# How the biaxial strain in its plane sets the mean nearest-neighbour distance of GeSn2Se6 (single layer)

In this example, the question is at which biaxial strain in its plane the mean nearest-neighbour distance of GeSn2Se6 (single layer) reaches 2.614 Å, within 0.001 Å. To answer it, we run calculations with PBEsol in GPAW. Before you choose, check which settings are available. The calculations exist only for -1, -0.5, 0, +0.5 and +1 %.

The first calculation, at 0 %, gives 2.624 Å. So far the value is too high. Since stretching a crystal usually moves its atoms apart, the next setting should lie on the side this points to, so we try -0.5 %. It gives 2.619 Å. A straight line through the last two runs reaches the target at about -1.00 %. The nearest available setting is -1 %, which gives 2.614 Å. That is within the tolerance of the target, so the search is finished.